For AlB2N3 (I-4m2), the biaxial strain in the (001) plane is varied until the phonon-limited electron mobility at 300 K in the strained plane reaches 468.14 cm²/(V s) within 10.00 cm²/(V s). Each run is a PBEsol calculation in Quantum ESPRESSO. Mobilities combine HSE06 bands (VASP) with GGA electron–phonon couplings (Quantum ESPRESSO). At present, the runs are limited to -1.6, -0.8, 0, +0.8 and +1.6 %.

Starting at 0 % gives a value of 492.57 cm²/(V s). The value is above the target. With only one run, the direction is not yet known, so -0.8 % is tried next and gives 464.14 cm²/(V s). With the target of 468.14 cm²/(V s) met within the tolerance, the search ends.